## Screening films with (010) faces for a target electron affinity

This search covers 8 films with (010) faces. The target is an electron affinity of 1.27 eV, with a tolerance of 0.07 eV, and I calculate the candidates singly with r2SCAN in VASP 6.6.1. Here are the known values of the band gap for the candidates, taken from earlier calculations.

\begin{tabular}{lrrr}
\hline
candidate & crystal structure & film & band gap (eV) \\
\hline
SiGe3(010) & Imm2 & 19.6 Å, H-capped & 0.57 \\
KClO3(010) & P2\_1/m & 14.0 Å & 5.72 \\
LiCoF4(010) & P2\_1/c & 9.6 Å & 0.83 \\
MgZnO2(010) & Pmc2\_1 & 16.8 Å & 2.15 \\
AlGa2Sb2As(010) & Imm2 & 8.6 Å & 0.94 \\
Al2GaInSb4(010) & Cm & 6.6 Å & 0.31 \\
Al2In2BP5(010) & Cm & 5.8 Å & 0.63 \\
NbAlO4(010) & P2\_12\_12 & 7.4 Å & 2.71 \\
\hline
\end{tabular}

Among films with (010) faces, earlier results show that a larger band gap mostly goes with a smaller electron affinity. I let this guide which candidate to try.

Starting with Al2In2BP5(010), I get 4.88 eV for the electron affinity. Since the result is too high, I moved to NbAlO4(010), whose band gap is larger at 2.71 eV. The result is 3.97 eV. The value is above the target. I therefore chose KClO3(010), with its larger band gap of 5.72 eV, and got 1.26 eV. This crystal meets the target of 1.27 eV, and I stopped the search here.